We search 12 crystals of two elements for a volume per atom of 21.5 Å³ within 0.9 Å³, computing one candidate at a time with PBE in VASP 6.6.1.

The mean atomic mass is known for all candidates and appears in the following table.

```
candidate          mean atomic mass (u)
Be2Cl3 (P-3m1)                     24.9
NaH3 (P1)                           6.5
Zr2C (I4/mcm)                      64.8
SrRe (WC type)                    136.9
Ca2Se (I-4m2)                      53.0
P2Te (P1)                          63.2
Zr7Ge (Im-3m)                      88.9
BP (Cmcm)                          20.9
CaBe2 (I4/mmm)                     19.4
AlH5 (P6/mmm)                       5.3
InH3 (Cu3Au type)                  29.5
BiH4 (F-43m)                       42.6
```

We pick candidates with a simple rule that holds for crystals of two elements: a higher mean atomic mass usually comes with a larger volume per atom.

First you compute InH3 and get 8.9 Å³. That is too low, so the next candidate has a higher mean atomic mass: Zr7Ge, with 88.9 u. It gives 21.8 Å³. That matches the target of 21.5 Å³, and the search ends after two runs.